Finding the biaxial strain in the (001) plane that gives SiGeO4 (Cmmm) the wanted minimum direct gap

We looked for the biaxial strain in the (001) plane at which the minimum direct gap of SiGeO4 (Cmmm) comes to 4.743 eV, give or take 0.020 eV. All runs were done with G0W0@PBE in VASP. Before these calculations, all structures had been relaxed with PBE. Runs exist for -1.5, -0.75, 0, +0.75 and +1.5 % and for no other settings.

The search begins at 0 %, with a result of 4.937 eV.

The target is lower than that, but one point isn't enough to know which way to go. A run at -1.5 % gives 5.187 eV.

Going by a straight line through the last two runs, the target should be at about +1.16 %. Running at the nearest setting, +1.5 %, gives 4.734 eV.

This is close enough to the target of 4.743 eV, and the search ends after three runs.